# Finding the biaxial strain in the (10-10) plane at which Bi (R-3m) reaches a set strain normal to the plane

For Bi (R-3m), the biaxial strain in the (10-10) plane is sought that brings the strain normal to the plane to 0.85 %, within 0.20 %, using r2SCAN calculations in VASP 6.6.1. The accessible settings are limited to -2, -1, +1 and +2 %.

Run one, at −2 %: 1.63 %. So far the result is too high. Because a crystal that is stretched in a plane usually gets thinner across it, the search moves to −1 %. The result there is 0.80 %. This is within the tolerance, so the search ends.